For LiZnP (half-Heusler), the pressure giving a band gap of 6.07 eV within 0.01 eV is sought by calculation (ωB97X, VASP). Before these calculations, each structure was relaxed with r2SCAN. Available settings for the runs: 0, 3, 6, 9 and 12 GPa. No other values can be run.

Run 1, at 0 GPa, gives 6.26 eV. The starting setting was the end of the available range, and its value was too high. The search can move in one direction only. Next: 3 GPa, giving 6.21 eV.

From a linear estimate through the last two points, the target lies at about 11.4 GPa. The nearest setting available is 12 GPa, which gives 6.07 eV. That meets the target 6.07 eV within tolerance. Search stopped after three runs.